Among 10 films that contain selenium, I searched for one whose work function is 4.5 eV to within 0.1 eV. Each candidate was calculated separately with PBEsol in VASP.

I start from the mean nearest-neighbour distance of the candidates, which earlier calculations have already determined. The values are listed below.

<table>
<tr><th>candidate</th><th>crystal structure</th><th>film</th><th>mean nearest-neighbour distance (Å)</th></tr>
<tr><td>Cd2SnTeSe2(11-20)</td><td>P-3m1</td><td>8.3 Å</td><td>2.71</td></tr>
<tr><td>Sn2SeS(11-20)</td><td>R-3m</td><td>6.2 Å</td><td>2.79</td></tr>
<tr><td>Ni3Se2S(11-20)</td><td>–</td><td>10 Å, S at the surface</td><td>2.28</td></tr>
<tr><td>OsSbSe(001)</td><td>P2_1/c</td><td>8.8 Å</td><td>2.46</td></tr>
<tr><td>Sb4Te5Se(010)</td><td>C2/m</td><td>6.3 Å</td><td>2.88</td></tr>
<tr><td>NiTeSe(11-20)</td><td>P3m1</td><td>5.5 Å</td><td>2.36</td></tr>
<tr><td>Ti2GaSeS2(100)</td><td>C2</td><td>14.1 Å</td><td>2.44</td></tr>
<tr><td>HfSnSe4(001)</td><td>I4_1/a</td><td>6.9 Å</td><td>2.62</td></tr>
<tr><td>Pt2Te2SeS(11-20)</td><td>P3m1</td><td>5.8 Å</td><td>2.47</td></tr>
<tr><td>MnFe2Se3(001)</td><td>–</td><td>8 Å, Fe at the surface</td><td>2.50</td></tr>
</table>

To choose among the candidates, I rely on earlier results for films that contain selenium, which show that those with a larger mean nearest-neighbour distance mostly have a smaller work function. Starting candidate: NiTeSe(11-20), result 4.9 eV. The result is above the target. Next came MnFe2Se3(001), with a larger mean nearest-neighbour distance of 2.50 Å, which gave 4.5 eV. With this result inside the tolerance, I have found the crystal, after two runs.